We are looking for a crystal with a band gap of 4.3 eV, give or take 0.1 eV, among 8 crystals that contain hydrogen. Each candidate is calculated in turn with GLLB-SC, using GPAW. These runs used structures relaxed previously with PBEsol. Each candidate's mean atomic mass is already on hand and is given in the table below.

```
candidate  structure  mean atomic mass (u)
MgHgH3F         Amm2                  41.2
LiH        rock salt                   4.0
BaHI          P4/nmm                  88.4
NaZnHBr2        Pmmm                  49.8
InHO2         Pmn2_1                  37.0
Ba2H3NO6       P-62m                  32.3
KH         rock salt                  20.1
AgHF2           R-3m                  36.7
```

For crystals that contain hydrogen, earlier data show a smaller band gap mostly accompanying a higher mean atomic mass. That trend informs which candidate comes next.

We begin with NaZnHBr2. Its band gap is calculated as 2.9 eV.

Below target, hence a candidate with a lower mean atomic mass: Ba2H3NO6, with 32.3 u, giving 4.3 eV.

This crystal meets the target of 4.3 eV, so no further candidates need checking.